## Crystals that contain bismuth screened for band gap

To identify a crystal with a band gap of 4.09 eV (tolerance 0.20 eV) among 11 crystals that contain bismuth, candidates were calculated sequentially with rSCAN in GPAW 26.7.0. All calculations used geometries relaxed beforehand with r2SCAN.

For all candidates the mean atomic mass is available in advance:

| candidate | structure | mean atomic mass (u) |
|---|---|---|
| AlInBiP | P3m1 | 95 |
| K3BiCl6 | Fm-3m | 54 |
| CuBi | rock salt | 136 |
| AlGaBi2 | Pmc2_1 | 129 |
| CsBiTe2 | R-3m | 149 |
| Al3BiSbAs | P3m1 | 81 |
| AlGa3Bi3P | Pmm2 | 112 |
| Cs2LiBiCl6 | Fm-3m | 69 |
| SrBi2Se6 | P-31m | 109 |
| NbPb2BiO6 | Amm2 | 81 |
| NaBiF4 | R-3m | 51 |

Earlier results for crystals that contain bismuth show that those with a higher mean atomic mass mostly have a smaller band gap. This guides the choice of candidates. NbPb2BiO6 is calculated first and gives 1.93 eV. Since the value is below the target, NaBiF4 is chosen next for its lower mean atomic mass of 51 u. It yields 4.96 eV. The linear estimate is a mean atomic mass of about 60 u. Among the candidates not yet calculated, K3BiCl6 is closest with 54 u. It gives 4.42 eV. Too high. Moving to a higher mean atomic mass, the next run is Cs2LiBiCl6 (mean atomic mass 69 u), with a result of 4.00 eV. The result matches the target, which identifies this crystal as the one sought and ends the search.